### A target surface energy among films that contain antimony

A surface energy of 0.665 J/m², within 0.040 J/m², is wanted from one of 17 films that contain antimony. Calculations with PET-OMat-S in UPET test the candidates one after another. We already know the mean nearest-neighbour distances from earlier calculations. They are:

\begin{tabular}{lrrr}
\hline
candidate & crystal structure & film & mean nearest-neighbour distance (Å) \\
\hline
Ni3Sn2Sb2(110) & C2/m & 11.4 Å & 2.5509 \\
KSb(010) & P2\_1/c & 17.7 Å & 3.2164 \\
PbSbClO2(100) & Cmcm & 5.7 Å & 2.2583 \\
Ga5Sb4As(010) & Cm & 4.3 Å & 2.5632 \\
In2Sb2Te5Se(010) & Cm & 8.5 Å & 2.7712 \\
In2Ni3Sb2(001) & C2/m & 9.9 Å & 2.5438 \\
Sr4BiSb(100) & I4mm & 10.0 Å & 3.3741 \\
InPd2Sb(100) & Pmn2\_1 & 3.9 Å & 2.6461 \\
Al2GaInSb4(010) & Cm & 6.6 Å & 2.7088 \\
Al2SbAs(11-20) & R3m & 6.3 Å & 2.5204 \\
OsSbS(001) & P2\_1/c & 8.7 Å & 2.3906 \\
GaSb(100) & I-4m2 & 13.9 Å & 2.8651 \\
B3SbAs2(010) & Imm2 & 15.7 Å & 2.1059 \\
CaSb2(010) & P2\_1/m & 4.3 Å & 2.9627 \\
Ge2BiSbTe5(010) & Cm & 9.1 Å & 2.8462 \\
SrSb2O6(11-20) & P-31m & 5.4 Å & 1.9932 \\
InNiPdSb(100) & Pmn2\_1 & 3.6 Å & 2.5161 \\
\hline
\end{tabular}

Among films that contain antimony, those with a larger mean nearest-neighbour distance mostly have a lower surface energy, according to earlier results. The search follows this.

The first calculation, for Al2SbAs(11-20), gives a surface energy of 0.589 J/m². The result falls short of the target, so a smaller mean nearest-neighbour distance is needed. OsSbS(001) has 2.3906 Å and gives 1.186 J/m². With a straight line through the last two results, we expect the target near a mean nearest-neighbour distance of 2.5039 Å. We take InNiPdSb(100) (2.5161 Å) and get 0.665 J/m². The target was 0.665 J/m², and this crystal meets it. We stop after three runs.